### LaLuO3 (P3m1): finding the biaxial strain in the (0001) plane for a given volume per atom

Question: at which biaxial strain in the (0001) plane does the volume per atom of LaLuO3 (P3m1) reach 14.77 Å³, within 0.01 Å³? Calculations with PW91 in GPAW answer it. The calculations can be done at -0.75, 0, +0.75 and +1.5 % and at no other setting.

A first calculation at 0 % yields 14.87 Å³.

Because stretching a crystal usually gives it more volume and the current value is too high, the next setting to try is -0.75 %. This yields 14.77 Å³. The tolerance is met. The search stops here.